The aim was to find the strain along [001] under uniaxial stress at which the volume per atom of NbInSe2S2 (Pm) reached 24.35 Å³, within 0.02 Å³. This was answered with rev-vdW-DF2 calculations in CP2K. No runs were possible between or beyond the listed settings, which were -0.75, 0, +0.75 and +1.5 %.

The first run, at 0 %, gave 24.20 Å³.

The value so far was too low. Since stretching a crystal usually gives it more volume, the next run used +1.5 %, which gave 24.50 Å³.

A straight line through the last two runs reached the target at about +0.75 %. The nearest setting available, +0.75 %, gave 24.35 Å³.

The result fell within the tolerance, and no further runs were needed.